**Picking one of the crystals that contain hafnium by its formation energy**

The target is a formation energy of -1.3248 eV/atom, with a tolerance of 0.1000 eV/atom. There are 12 crystals that contain hafnium to choose from. We calculate them one at a time, with SevenNet-l3i5 in SevenNet.

The next table shows one known value per candidate. It is the mean nearest-neighbour distance, taken from earlier calculations.

| candidate | structure | mean nearest-neighbour distance (Å) |
|---|---|---|
| HfSnPb2O6 | Pmm2 | 2.158 |
| Li2HfF6 | P-31m | 2.027 |
| Zr2HfTiO8 | P1 | 2.018 |
| ZrHfTi2O8 | P422 | 1.930 |
| Hf2VRe3 | P6_3/mmc | 2.720 |
| Hf2TiSiO8 | I-4m2 | 1.793 |
| HfCoNiSi2 | C2/m | 2.367 |
| HfTiTa2N4 | P2/m | 2.185 |
| ZrHfO4 | I4_1md | 2.073 |
| SrHfTi2O6 | P4/mmm | 2.067 |
| Zr3Hf3O2 | P312 | 2.255 |
| BaSr2Hf3O9 | P4/mmm | 2.244 |

Earlier results for crystals that contain hafnium show a trend. Those with a larger mean nearest-neighbour distance mostly have a higher formation energy. We use this to guide our choice. We start with Hf2VRe3. The calculation gives -0.4215 eV/atom. This result is too high. So we pick a crystal with a smaller mean nearest-neighbour distance. We choose HfCoNiSi2, whose mean nearest-neighbour distance is 2.367 Å. It gives -0.7777 eV/atom. A straight line through the last two results puts the target at a mean nearest-neighbour distance of about 1.825 Å. Of the remaining candidates, Hf2TiSiO8 comes nearest (1.793 Å), and it gives -3.1940 eV/atom. A linear estimate from the last two results places the target near a mean nearest-neighbour distance of 2.237 Å. The closest remaining candidate is BaSr2Hf3O9, at 2.244 Å, giving -3.3721 eV/atom. With BaSr2Hf3O9, we got further from the target. The rule of thumb did not work here. Other things besides the mean nearest-neighbour distance matter. The search goes on. To bring the value up, we move to Zr3Hf3O2, which has a larger mean nearest-neighbour distance (2.255 Å). Its result is -1.3719 eV/atom. This is the crystal we were looking for. The search stops here.